The task is to find the pressure at which LiZnPS4 (I-4) has a density of 2.90 g/cm³, to within 0.02 g/cm³. Each run uses PBEsol in VASP 6.6.1. Runs can only be done at 0, 1.5, 3 and 4.5 GPa. Nothing in between is available.

A first run at 3 GPa gives a value of 2.86 g/cm³. We know that pressure raises the density. With the value so far too low, the next setting to try is 4.5 GPa. It gives 2.96 g/cm³. The target lies between the results for 3 GPa and 4.5 GPa, two neighbouring settings, but neither result is within the tolerance. The closest is 3 GPa, with 2.86 g/cm³. A straight line between the two results reaches 2.90 g/cm³ at about 3.6 GPa.